Here the question is which of 12 crystals that contain gallium reaches a formation energy of -0.38 eV/atom within 0.02 eV/atom, answered by calculating one candidate at a time with PBE in VASP.

Each candidate's mean nearest-neighbour distance has been obtained in earlier calculations. The values are summarised in the following table.

| candidate | structure | mean nearest-neighbour distance (Å) |
|---|---|---|
| Al5Ga2As5P2 | R3m | 2.441 |
| Al2Ga7InAs10 | Pm | 2.489 |
| ScGaInSb3 | I4mm | 2.896 |
| Al2GaP3O12 | C2 | 1.581 |
| ScGa2BAs4 | Pm | 2.317 |
| Al5Ga3Au4 | P-43m | 2.624 |
| GaHgTeSe | C2 | 2.602 |
| Sc2GaInN4 | Fmmm | 2.212 |
| AlGa2As3 | C222_1 | 2.484 |
| AlGa6InP8 | Pm | 2.388 |
| Al3Ga3P5N | Cm | 2.233 |
| ScGa3N4 | P-6m2 | 2.010 |

In earlier results for crystals that contain gallium, a larger mean nearest-neighbour distance usually came with a higher formation energy. Candidates were selected with this in mind. The search opens with ScGa3N4, whose formation energy comes out at -0.56 eV/atom. Since the value is below the target, the next choice is Sc2GaInN4, whose mean nearest-neighbour distance is larger at 2.212 Å. The result is -0.81 eV/atom. With Sc2GaInN4, the result departs from the target instead of approaching it, so the mean nearest-neighbour distance cannot be the only factor. Since the value is below the target, the next choice is Al5Ga2As5P2, whose mean nearest-neighbour distance is larger at 2.441 Å. The result is -0.48 eV/atom. From a straight line through the two most recent results, the target corresponds to a mean nearest-neighbour distance of roughly 2.510 Å. The nearest remaining candidate, Al2Ga7InAs10 (2.489 Å), gives -0.35 eV/atom. The value lies above the target. The search therefore moves to AlGa2As3, whose mean nearest-neighbour distance of 2.484 Å is smaller, and obtains -0.39 eV/atom. The search thus ends with this crystal, which meets the target within the tolerance.